Among 11 crystals of four elements, one with a band gap of 1.733 eV is sought. The tolerance is 0.100 eV. Calculations use LDA in Quantum ESPRESSO 7.5 and cover one candidate per run. The geometries come from a prior relaxation with PBEsol. The table lists the known mean atomic mass of each candidate.

| candidate | structure | mean atomic mass (u) |
|---|---|---|
| Sr6Si2SO | C2/m | 62.99 |
| ScAl2In3N6 | Cm | 43.95 |
| CuAgPdGe | F-43m | 87.62 |
| YScTa2O8 | P1 | 51.98 |
| Mg3ScGaO6 | R3m | 25.78 |
| NaLiMn2Cl6 | R3 | 35.25 |
| AlGa4As4P | I-4m2 | 63.65 |
| Mg2CrWO8 | Amm2 | 34.37 |
| Sr2HfSnO6 | Fm-3m | 56.84 |
| ZrTiPb2O6 | P4/mmm | 64.95 |
| TiTaCo2Si2 | Pmn2_1 | 67.14 |

Earlier results for crystals of four elements show a trend. Those with a higher mean atomic mass mostly have a smaller band gap. This guides the choice of candidates. The search starts with TiTaCo2Si2. The calculated band gap is 0.000 eV. The value lies below the target. So the next candidate should have a lower mean atomic mass. ScAl2In3N6 is chosen, at 43.95 u. Its result is 1.137 eV. Linear estimate: mean atomic mass of about 31.79 u. Nearest remaining candidate: Mg2CrWO8, at 34.37 u. Result: 2.589 eV. A straight line through the last two results puts the target at a mean atomic mass of about 40.02 u. Among those left, NaLiMn2Cl6 comes nearest, at 35.25 u. It gives 1.711 eV. This crystal is the one sought. The search ends after four runs.